**Matching a wanted band gap within a set of crystals of space group Imm2**

Which of 12 crystals of space group Imm2 has a band gap of 2.338 eV, within 0.100 eV? We calculate the band gap for one candidate at a time, with PW91 in GPAW. The atomic positions and cells had been relaxed with PBEsol before these runs. The known values of the mean atomic mass are these:

```
candidate,mean atomic mass (u)
GaIn2As3,87.35
AlGaInAs3,72.72
GaIn2Bi3,154.38
GaIn2Sb3,110.77
Si3Ge2Sn,58.04
GaIn2P3,65.38
AlGaInP3,50.74
ZrAl2PbO6,44.84
SiGe2SnO8,35.00
Si3GeSn2,65.72
AlGa2N3,34.74
Sc2AlN3,26.49
```

Among crystals of space group Imm2, a higher mean atomic mass mostly goes with a smaller band gap. Earlier results show this. It guides our choice.

We start with AlGaInP3. The result is 1.512 eV.

The value is below the target. Next comes Sc2AlN3, whose mean atomic mass is lower at 26.49 u. The result is 2.388 eV.

The result is close enough to 2.338 eV, and the search stops here.